Among 14 crystals with the spinel structure, we seek one whose effective electron mass equals 0.30 mₑ within 0.02 mₑ, evaluating the candidates one after another with PBE in Quantum ESPRESSO 7.5.

Values of the band gap from earlier calculations are available for all candidates and appear in the table that follows.

| candidate | band gap (eV) |
|---|---|
| Na2WO4 | 5.0 |
| Al2CdTe4 | 0.6 |
| MgGa2O4 | 3.2 |
| MgIn2O4 | 1.8 |
| In2CdS4 | 1.0 |
| Sc2ZnO4 | 3.0 |
| La2CdS4 | 1.1 |
| ZnAl2O4 | 3.9 |
| Sc2CdO4 | 2.8 |
| MgAl2O4 | 5.1 |
| CdAl2O4 | 2.7 |
| Rb2WO4 | 4.4 |
| MgAl2Se4 | 1.8 |
| K2WO4 | 4.8 |

Among crystals with the spinel structure, a larger band gap has mostly gone with a larger effective electron mass in earlier results, which helped direct the search.

The search starts with ZnAl2O4, for which the effective electron mass is 0.34 mₑ.

This is too high, so a crystal with a smaller band gap comes next: MgGa2O4, whose band gap is 3.2 eV. It gives 0.29 mₑ.

The search thus ends with this crystal as the one that was sought.